The task is to find, among 11 crystals of four elements, a crystal whose minimum direct gap is 3.8 eV, with a tolerance of 0.1 eV. Each candidate is calculated in turn using HSE06 in VASP 6.6.1.

The table below lists the formation energy of each candidate, taken from earlier calculations.

| candidate | structure | formation energy (eV/atom) |
|---|---|---|
| Na2AlBSe4 | I-4 | -0.8732 |
| Mg2ScCuS4 | I-42m | -1.4296 |
| GaInCu2S4 | I-42m | -0.6687 |
| Ba2ZrGeO6 | P4/mmm | -2.8442 |
| Mg2SiSnAs4 | I-4 | -0.4064 |
| LaGaAu2O4 | C2/m | -1.6280 |
| ZnAlPSe | R3m | -0.7823 |
| Ca8Bi3SbO2 | Amm2 | -1.6579 |
| MgAg2GeTe4 | I-42m | -0.3687 |
| La2ScAlO6 | C2/m | -3.5957 |
| ScZn2PN4 | I-4 | -0.8373 |

Since earlier results for crystals of four elements show the minimum direct gap mostly to be smaller when the formation energy is higher, the candidates are chosen with this in mind. We start with GaInCu2S4. Its minimum direct gap is 1.5 eV. As the result lies below the target, the next choice is Ba2ZrGeO6, with a lower formation energy of -2.8442 eV/atom. It gives 3.8 eV. Since this agrees with 3.8 eV, the crystal sought has been found, after two runs.